# Target ionisation energy within sheets that contain chlorine

Sought among 10 sheets that contain chlorine: an ionisation energy of 8.8 eV, within 0.1 eV. Candidates are calculated one at a time with HSE06@PBE in GPAW 26.7.0. Prior structure relaxation: rev-vdW-DF2. Each candidate's band gap is already known from earlier calculations:

```
candidate                  form  band gap (eV)
Ge2NCl             single layer           1.43
CaCl2                  5 layers           7.00
CdSnCl4            single layer           3.92
Ag2ReCl6           single layer           2.51
WCl2O2             single layer           3.32
MoCl3                  2 layers           1.65
MgCl2                  2 layers           7.26
PbCl2      parallel, Cl over Cl           4.01
ZnCl2                  4 layers           5.71
GeSnPCl                2 layers           1.42
```

For sheets that contain chlorine, earlier results link a larger band gap mostly to a higher ionisation energy. The choice of candidates follows this.

CdSnCl4 first. Its ionisation energy comes out as 7.3 eV. Since the target is undershot, the next candidate is ZnCl2, whose band gap is larger at 5.71 eV, and it returns 8.8 eV. This crystal is the one looked for, and the search ends here.